The task is to find the biaxial strain in the (110) plane at which CdGeP2 (I-42d) has a reflectance at 589 nm of 43.07 %, to within 0.04 %. The calculations use PBEsol in VASP. The choice of settings is limited to 0, +0.8, +1.6 and +2.4 %.

A first run at +0.8 % returns 43.74 %. This is too high, and one run does not show which way to go. A second run at 0 % gives 43.94 %. The last step went the wrong way. The next run, on the other side at +1.6 %, gives 43.55 %. The step helped but was too small. At +2.4 % the result is 43.09 %. The value is close enough to the target, so the search ends after four runs.

All runs from this section are collected in the following table in the order they were carried out.

| strain (%) | reflectance at 589 nm (%) |
|---|---|
| 0.8 | 43.74 |
| 0 | 43.94 |
| 1.6 | 43.55 |
| 2.4 | 43.09 |